# Going through crystals that contain sulfur for one with the wanted band gap

Looking for a band gap of 1.59 eV within 0.09 eV among 10 crystals that contain sulfur, calculating one candidate at a time with PBEsol+D3 in GPAW 26.7.0. Before these calculations, all structures had been relaxed with PBEsol. Known mean atomic mass values for the candidates:

```
candidate             mean atomic mass (u)
K6SeS2 (I4/mmm)                       42.0
AlAgS2 (I-42d)                        49.7
CdTe4S (Pmn2_1)                      109.1
AlAgSeS (I2_12_12_1)                  61.5
Zn2Cd2TeS3 (P3m1)                     72.4
AlGaS3 (C2/m)                         38.6
Zn6TeSe4S (P3m1)                      72.3
ZnS (zinc blende)                     48.7
ZnSO4 (F-43m)                         26.9
Zn3PbSe2S2 (Cmm2)                     78.2
```

The choice is guided by earlier results for crystals that contain sulfur, where a higher mean atomic mass mostly came with a smaller band gap.

Run 1 is ZnS, and the band gap comes out as 2.08 eV. Since the value exceeds the target, the next candidate is AlAgSeS, whose mean atomic mass is higher at 61.5 u. Its result is 1.46 eV. A straight line through the last two results puts the target at a mean atomic mass of about 58.8 u. Of those left, AlAgS2 (49.7 u) is closest, and it gives 1.80 eV. After three runs, the search ends without a suitable crystal. By the guiding rule and what we've computed, its mean atomic mass should lie between 49.7 u and 61.5 u. No untried candidate does. The best we got was 1.46 eV, for AlAgSeS.